**Which of the crystals that contain nitrogen has the wanted band gap**

One candidate at a time, LDA calculations in GPAW give the band gap of 11 crystals that contain nitrogen, until one reaches 1.43 eV within 0.09 eV. All structures were taken after a relaxation with rev-vdW-DF2. The mean atomic mass of each candidate is already known and listed below.

| candidate | structure | mean atomic mass (u) |
|---|---|---|
| B2SbN3 | C2/m | 31 |
| B2PN | P-3m1 | 17 |
| SiSnSbN | P3m1 | 71 |
| AuBiNF | P3m1 | 110 |
| InB7N8 | Cmm2 | 19 |
| YGaBN3 | Cmcm | 35 |
| B3SbN2 | P31m | 30 |
| AlBN2 | Pm | 16 |
| AlBN2 | P-62m | 16 |
| Al2B2AsN3 | P3m1 | 24 |
| ScB7N8 | Amm2 | 15 |

The choice of candidate follows a pattern seen earlier for crystals that contain nitrogen. Where the mean atomic mass is higher, the band gap is mostly smaller.

First comes SiSnSbN, whose band gap is 0.00 eV. The last value is too low. A lower mean atomic mass points to Al2B2AsN3, at 24 u, which gives 0.00 eV. Too low. The next candidate should have a lower mean atomic mass, so we take ScB7N8 (15 u). Its result is 1.41 eV. The search stops here, since this crystal meets the requirement. It took three runs.